**Screening crystals that contain selenium by density**

Which of 11 crystals that contain selenium has a density of 4.873 g/cm³, within 0.100 g/cm³? The density is calculated for one candidate at a time with r2SCAN in GPAW 26.7.0. The table below lists the mean atomic mass of each candidate, which is already known.

```
candidate    structure  mean atomic mass (u)
VTl3Se4          I-43m                122.50
GaIn3Se4         I-42m                 91.26
Ge4Sn3Te6Se         Cm                106.52
BaSrSn2Se6        Imm2                 93.62
AlGaSe2         I4/mcm                 63.66
PtSe2             Pa-3                117.67
Na4Se5S             Cm                 51.89
AlAgSe2            R3m                 73.20
SiSe2            I-42d                 62.01
Cd3Te2Se         P-3m1                111.90
Ga2In2Te3Se       Fmm2                103.86
```

Earlier results for crystals that contain selenium show that those with a higher mean atomic mass mostly have a higher density. This rule guides the choice of the next candidate.

First, BaSrSn2Se6 is calculated. The result is a density of 5.343 g/cm³.

Too high. Following the rule of thumb, we pick GaIn3Se4, with a lower mean atomic mass of 91.26 u. The result is 5.602 g/cm³.

The result for GaIn3Se4 moved away from the target, against the rule of thumb. So the mean atomic mass does not decide everything. The search continues. To lower the result, we choose a lower mean atomic mass. The candidate AlAgSe2 (73.20 u) gives 4.829 g/cm³.

This crystal meets the target of 4.873 g/cm³ within the tolerance. The search ends here, after three runs.